Question: at which share of Mg replaced by Cd does the formation energy of Mg3As2 (Pn-3m) reach 0.068 eV/atom, within 0.030 eV/atom? Calculations with PBE in the unnamed code answer it. Runs are possible only at 0, 16.7, 50, 83.3 and 100 %.

Starting at 50 %, the calculation returns -0.217 eV/atom. The value lies below the target, and a single point gives no direction. We therefore try 83.3 % and get -0.026 eV/atom. The linear estimate from the last two runs is about 100 %. We run at 100 %, the closest available setting, and get 0.060 eV/atom. With this result inside the tolerance, the search ends. It takes three runs in all.